The aim is to find the pressure at which the lattice parameter a of BaS (rock salt) comes to 6.309 Å, within 0.008 Å. Calculations with revTPSS in VASP are used for this. Runs may be made at 0, 1, 2 and 3 GPa. No other settings are possible.

A first run is made at 3 GPa. It gives 6.285 Å. As pressure usually shortens the lattice parameters, and the present result is too low, the setting 1 GPa lies on the appropriate side. Its run gives 6.367 Å.

Drawing a straight line through the last two results places the target at about 2.4 GPa. The run is made at 2 GPa, the nearest setting, and gives 6.325 Å. The settings 2 GPa and 3 GPa are adjacent, and the target, 6.309 Å, falls between their results. Neither lies within the tolerance, so the search ends without a match. The nearest result is that of 2 GPa, 6.325 Å. Linear interpolation places the target at about 2.4 GPa.